The ionisation energy of 9 single layers is to be calculated with PW91 in VASP, one candidate at a time, until one meets 5.1 eV within 0.1 eV. Before these calculations, the structures had been relaxed with PBEsol.

The table below gives the band gap of each candidate, taken from earlier calculations.

```
candidate    band gap (eV)
MoSe2                  1.6
AlClO                  5.9
MgGeI4                 2.5
ZnGeI4                 1.6
CdGeI4                 2.0
In12TeSe10S            1.7
Mo3Te2Se4              1.4
Al4Ga2Se5S             2.2
Al6Se5S                2.1
```

Earlier results for single layers show that those with a larger band gap mostly have a higher ionisation energy, and this guided the choice of candidates.

1. The first calculation, for In12TeSe10S, yields 6.0 eV.
2. With the result too high, the search moves to Mo3Te2Se4, whose band gap of 1.4 eV is smaller, and obtains 5.1 eV.

That places it within the tolerance, and the search concludes after two runs.